Identification among crystals that contain zinc of a crystal with a given formation energy

The question addressed here is which of 10 crystals that contain zinc reaches a formation energy of -0.346 eV/atom, with a tolerance of 0.020 eV/atom. It is answered by calculating the formation energy with revPBE+D3(BJ) in SIESTA, candidate by candidate. The table below shows the mean nearest-neighbour distance of each candidate, as obtained in earlier calculations.

```
candidate   structure  mean nearest-neighbour distance (Å)
ZnAu2O4      I4_1/amd                                2.010
ZnGeN2         Pna2_1                                1.914
Zn3Se2S         I-4m2                                2.410
ZnSiN2         Pna2_1                                1.812
ZnCu2O4      I4_1/amd                                1.896
ZnCd2Te2Se       P3m1                                2.623
ZnSnN2         Pna2_1                                2.058
ZnHg4Te4Se        R3m                                2.733
ZnSiN2            R3m                                1.778
CaZn2As2        P-3m1                                2.607
```

Among crystals that contain zinc, earlier results indicate that a larger mean nearest-neighbour distance mostly goes with a higher formation energy. The choice of candidates follows this trend.

ZnSnN2 is taken as the starting candidate, and its formation energy is found to be -0.125 eV/atom.

With the value too high, ZnSiN2 (R3m) is chosen next for its smaller mean nearest-neighbour distance of 1.778 Å. The calculation returns -0.658 eV/atom.

A straight line through the last two results puts the target at a mean nearest-neighbour distance of about 1.942 Å. Among the remaining candidates, ZnGeN2 comes nearest, with 1.914 Å, and it gives -0.343 eV/atom.

This is close enough to the target of -0.346 eV/atom, and the search concludes with this crystal after three runs.